Among 10 crystals that contain yttrium, we looked for a volume per atom of 13.234 Å³ to within 0.400 Å³, calculating one candidate at a time with RPBE in Quantum ESPRESSO. The mean atomic mass was already known for every candidate and is listed below.

\begin{tabular}{lr}
\hline
candidate & mean atomic mass (u) \\
\hline
YAl2InN4 (P-42m) & 39.2 \\
YAlN2 (P3m1) & 36.0 \\
YAlO3 (R-3c) & 32.8 \\
YScAl2O6 (R32) & 28.4 \\
Y2TeO2 (I4/mmm) & 67.5 \\
YPt2 (cubic Laves) & 159.7 \\
Y2Mg3As4 (P-43m) & 61.2 \\
YScN2 (P4/mmm) & 40.5 \\
YTaO4 (P-4m2) & 55.6 \\
YAlN2 (R-3m) & 36.0 \\
\hline
\end{tabular}

The choice followed earlier results for crystals that contain yttrium, in which a higher mean atomic mass was mostly accompanied by a larger volume per atom. For YAlN2 (R-3m), the first candidate, the result was 11.772 Å³. Too low. The next candidate, YScN2, had a higher mean atomic mass of 40.5 u and came out at 13.473 Å³. The result was within the tolerance, and the search ended with this crystal.